At which pressure does the density of BaSe (rock salt) come to 5.26 g/cm³, give or take 0.01 g/cm³? We answer this with PBEsol runs in SIESTA. The available settings are limited to 0, 0.5, 1 and 1.5 GPa, and the answer must be sought among these.

At 0 GPa the first run comes out at 5.08 g/cm³. With the value too low and knowing that pressure raises the density, we step over to 0.5 GPa. That run gives 5.14 g/cm³. A straight line through the last two runs hits the target at about 1.50 GPa. The nearest available setting is 1.5 GPa, which gives 5.25 g/cm³. That matches 5.26 g/cm³ within the tolerance. Search finished.